### Which of the crystals that contain antimony comes closest to the wanted density

Candidates from a set of 12 crystals that contain antimony are calculated in turn, with MACE-MPA-0 in MACE 0.3.16, until one has a density within 0.200 g/cm³ of 3.084 g/cm³.

The mean atomic mass of each candidate is already known and is listed below.

| candidate | mean atomic mass (u) |
|---|---|
| Si2Sb2O (I4/mmm) | 63.14 |
| SrHfBi2Sb4 (P4/mmm) | 146.39 |
| Mg3Si2GeSb6 (P31m) | 77.69 |
| Ga2In2SbAs2P (Pmm2) | 83.96 |
| Ag6SbPTe6 (R3m) | 111.83 |
| ZrGeSb (P4/nmm) | 95.20 |
| GaInSbAs (P3m1) | 95.31 |
| Al8Sb4AsP3 (R3m) | 54.42 |
| ScGe2Sb3Se8 (C222) | 84.80 |
| Y3Sb2P (Immm) | 90.20 |
| Al2SbP3 (P3m1) | 44.77 |
| AlIn2BSb4 (Pm) | 94.31 |

The choice is guided by earlier results for crystals that contain antimony. In these, a higher mean atomic mass mostly accompanies a higher density.

For the first candidate, ZrGeSb, the calculated density is 7.547 g/cm³.

Since the value is too high, the search moves to a lower mean atomic mass. Al2SbP3, with 44.77 u, gives 3.172 g/cm³.

The target was 3.084 g/cm³. This crystal meets it within the tolerance, so the search stops here.